## Which of the films that contain nickel has the work function we want

Goal: find, among 12 films that contain nickel, a crystal with a work function of 5.0 eV, within 0.1 eV. We run r2SCAN in the unnamed plane-wave code on one candidate at a time.

Here is the mean nearest-neighbour distance of each candidate, from earlier calculations:

| candidate | crystal structure | film | mean nearest-neighbour distance (Å) |
|---|---|---|---|
| NiAg2Sn(100) | Pmn2_1 | 4.6 Å | 2.6539 |
| CoNiSi2(100) | P2_1 | 13.2 Å | 2.2612 |
| Ni2Pd4Si3(010) | Amm2 | 21.2 Å | 2.3529 |
| CoNiSiGe(010) | Pmn2_1 | 15.8 Å | 2.2908 |
| NiSb2(010) | Pnnm | 6.3 Å | 2.4960 |
| CoNiGe2(010) | Pmn2_1 | 10.7 Å | 2.3309 |
| NiW(110) | P4/mmm | 5.6 Å | 2.5513 |
| MgNi2Sn(110) | Heusler | 12.9 Å | 2.5851 |
| YNi2B2C(100) | I4/mmm | 3.5 Å | 1.7964 |
| Ni4PtSi5(001) | – | 14 Å, Pt at the surface | 2.2781 |
| Co3Ni2Pt(001) | I4_1/amd | 15.8 Å | 2.4845 |
| LaNiSi(100) | I4_1md | 10.5 Å | 2.5467 |

For films that contain nickel, a larger mean nearest-neighbour distance has mostly gone with a smaller work function in earlier results, so that's a useful guide here.

Starting with Ni4PtSi5(001), the result is 4.8 eV.

This is too low. A crystal with a smaller mean nearest-neighbour distance is next. This is CoNiSi2(100), with a mean nearest-neighbour distance of 2.2612 Å. It gives 5.0 eV.

That's within the tolerance of the target, so we have found our crystal.